## Searching crystals of two elements for a given bulk modulus

Which of these 13 crystals of two elements reaches a bulk modulus of 87.2 GPa, within 8.0 GPa? We find out by running AM05 in SIESTA on one candidate after another.

From earlier calculations we already know the volume per atom of each candidate:

```
candidate   structure  volume per atom (Å³)
NbAs           I4_1md                  17.3
NaAu2          P6/mmm                  18.8
NaIn3      Cu3Au type                  25.1
SrCd        CsCl type                  31.5
Ag5Sn             R32                  17.6
Si3C            P-4m2                  14.7
NbP            I4_1md                  15.5
CsBr        CsCl type                  40.0
VN          rock salt                   8.5
SbO             Pm-3m                  17.0
PbSe        rock salt                  29.4
SnTe        rock salt                  31.9
RuSi            P2_13                  12.9
```

Earlier results give a guide for crystals of two elements: when the volume per atom is larger, the bulk modulus is mostly lower.

The first candidate, SrCd, comes out at 29.8 GPa. That is too low, so next we take a crystal with a smaller volume per atom: NaIn3, whose volume per atom is 25.1 Å³. It gives 31.3 GPa. Below the target, so we choose Ag5Sn, whose volume per atom of 17.6 Å³ is smaller, and obtain 111.0 GPa. A linear estimate from the last two results points to a volume per atom of roughly 19.8 Å³. The closest remaining candidate is NaAu2, at 18.8 Å³, which gives 87.6 GPa. That matches 87.2 GPa within the tolerance, so this crystal is our answer.